**A target effective electron mass among crystals that contain gold**

Calculations with r2SCAN in VASP 6.6.1 search 10 crystals that contain gold for an effective electron mass of 0.14 mₑ, within 0.02 mₑ. One candidate is calculated at a time. The calculations used structures relaxed beforehand with PBEsol. The band gap of every candidate is known from earlier calculations. It is listed in the following table.

| candidate | structure | band gap (eV) |
|---|---|---|
| KNa4AuSb2 | R-3m | 0.7 |
| CsRbAu2Te2 | Pmm2 | 1.3 |
| Cs4Au6S5 | P31m | 2.6 |
| In2Au2S3O3 | C2 | 0.7 |
| AlAuTeS | I2_12_12_1 | 0.7 |
| CsAuI2Cl | I4/mmm | 0.5 |
| KNa5Au2O2 | I4/mmm | 1.2 |
| Au2SeC2SN2 | Pm | 2.0 |
| K5NaAu2O2 | I4/mmm | 0.9 |
| Li2AuAsO4 | P-42m | 0.6 |

In crystals that contain gold, the band gap and the effective electron mass mostly rise together, as earlier results show. Those with a larger band gap thus tend to have a larger effective electron mass. This guided the search.

First, Li2AuAsO4 is tried. It gives an effective electron mass of 0.38 mₑ. This lies above the target. A smaller band gap is needed. CsAuI2Cl has 0.5 eV and gives 0.14 mₑ. This is the crystal that was looked for. No further crystals were checked.